### Screening crystals of space group P2_1/c for a target mean nearest-neighbour distance

Which of the 10 crystals of space group P2_1/c has a mean nearest-neighbour distance of 2.50 Å, to within 0.03 Å? The mean nearest-neighbour distance is calculated for one candidate at a time with PBE in SIESTA 5.4.2.

The candidates, with their known values of mean atomic mass, are as follows.

```
candidate  mean atomic mass (u)
NbWO4                      56.8
YNbO4                      41.0
HfVO4                      48.9
TiIrO4                     50.7
CsGaSe3                    87.9
CuF2                       33.8
K2GeBr6                    70.0
HfO2                       70.2
CaMgO4                     21.4
CdSb4                     119.9
```

The choice of candidate is guided by earlier results for crystals of space group P2_1/c: in these, the mean atomic mass and mean nearest-neighbour distance mostly rise together, so a higher mean atomic mass points to a larger mean nearest-neighbour distance. For the first candidate, HfVO4, the result is 1.96 Å. Too low. The next choice is CsGaSe3, whose mean atomic mass of 87.9 u is higher, and it yields 2.70 Å. Linear estimate for the mean atomic mass at the target: about 77.4 u. Nearest remaining candidate: HfO2, at 70.2 u, giving 2.08 Å. The search ends here without a match. On the basis of the results so far and the rule guiding the search, the wanted crystal should have a mean atomic mass between 70.2 u and 87.9 u, but none of the candidates not yet calculated falls in that range. The closest result was that of CsGaSe3, at 2.70 Å.